Which of 10 crystals that contain tin has a density of 4.592 g/cm³, within 0.090 g/cm³? Candidates are calculated one at a time with SevenNet-0 in SevenNet 0.13.0. For all candidates, the mean atomic mass is known in advance, as listed below.

```json
[
  {"candidate": "LaScTiSnO6 (F-43m)", "mean atomic mass (u)": 44.6},
  {"candidate": "Ge3SnO8 (Cmmm)", "mean atomic mass (u)": 38.7},
  {"candidate": "Cu3Sn (Cu3Au type)", "mean atomic mass (u)": 77.3},
  {"candidate": "MgCdSn2O4 (P3m1)", "mean atomic mass (u)": 54.8},
  {"candidate": "BaSnSO2 (P4/mmm)", "mean atomic mass (u)": 64.0},
  {"candidate": "Ba3RuSn2O9 (P-3m1)", "mean atomic mass (u)": 59.6},
  {"candidate": "ZrSiSn2O8 (P3m1)", "mean atomic mass (u)": 40.4},
  {"candidate": "SiGeSn2O8 (I-4m2)", "mean atomic mass (u)": 38.8},
  {"candidate": "Ti2CdSnO6 (R3)", "mean atomic mass (u)": 42.3},
  {"candidate": "Ca2ZrSnO6 (P4/mmm)", "mean atomic mass (u)": 38.6}
]
```

Earlier results are available for crystals that contain tin. They show that the density mostly rises with the mean atomic mass, so a higher mean atomic mass points to a higher density. This guides the selection. The first calculation, for Ge3SnO8, gives 6.155 g/cm³. Too high a result calls for a lower mean atomic mass. The candidate Ca2ZrSnO6, at 38.6 u, gives 4.594 g/cm³. This crystal is the one that was sought. Its value matches the target of 4.592 g/cm³ within the tolerance.